Search among crystals of three elements for a target minimum direct gap

One candidate at a time, the minimum direct gap of 10 crystals of three elements is calculated with rev-vdW-DF2 in VASP until one comes to 0.282 eV, within 0.040 eV.

The mean atomic mass of each candidate is already known and is listed below.

| candidate | mean atomic mass (u) |
|---|---|
| B3SbN2 (R32) | 30 |
| SnPb2O3 (P2_1/m) | 97 |
| In2NCl (Pmn2_1) | 70 |
| SeSI4 (Cmmm) | 103 |
| InBiS2 (P3m1) | 97 |
| TiPbCl6 (R3) | 58 |
| CaSnO2 (P4mm) | 48 |
| Pb4Se3S (P4/mmm) | 137 |
| W2Se3S (P-6m2) | 106 |
| MoTeS (P6_3mc) | 85 |

Earlier results for crystals of three elements show that those with a higher mean atomic mass mostly have a smaller minimum direct gap. This guides the choice.

1. Run 1 is In2NCl. Its minimum direct gap is 0.951 eV.
2. The value is above the target, so W2Se3S comes next. Its mean atomic mass, 106 u, is higher, and its result is 0.730 eV.
3. This is too high, so the next candidate has a higher mean atomic mass: Pb4Se3S, with 137 u. It gives 0.301 eV.

It matches the target of 0.282 eV. Search complete after three runs.